### Finding the pressure for a set mean nearest-neighbour distance in Sc4Ga3BN8 (Pm)

The task is to find the pressure that brings the mean nearest-neighbour distance of Sc4Ga3BN8 (Pm) to 1.883 Å, within 0.001 Å. Each run uses PET-OMat-S in UPET 0.3.1. Runs are possible at 0, 1.5, 3 and 6 GPa only.

The initial setting is 0 GPa, and the result is 1.902 Å. The current value is too high. It is known that pressure usually brings the atoms closer together. This points the search to 1.5 GPa, and the run there gives 1.898 Å.

A straight line through the two latest results meets the target near 7.1 GPa. The closest available setting is 6 GPa, which gives 1.883 Å. This lies within the tolerance, so the search stops here.